### Which biaxial strain in the (0001) plane gives WMoSe2S2 (P-6m2) the wanted maximum zone-centre phonon frequency without LO shift

The maximum zone-centre phonon frequency without LO shift of WMoSe2S2 (P-6m2) was to be brought to 464.85 cm⁻¹, within 2.00 cm⁻¹, by choosing the biaxial strain in the (0001) plane. Each run used PBE+D3(BJ) in GPAW 26.7.0. Runs were possible only at -3, -1.5, 0, +1.5 and +3 %.

The search started at −3 %, which gave 470.10 cm⁻¹. An initial value above the target, obtained at the limit of the range, left settings on only one side to try. Next was −1.5 %: 463.48 cm⁻¹. This was close enough to 464.85 cm⁻¹ to end the search. In total it took two runs.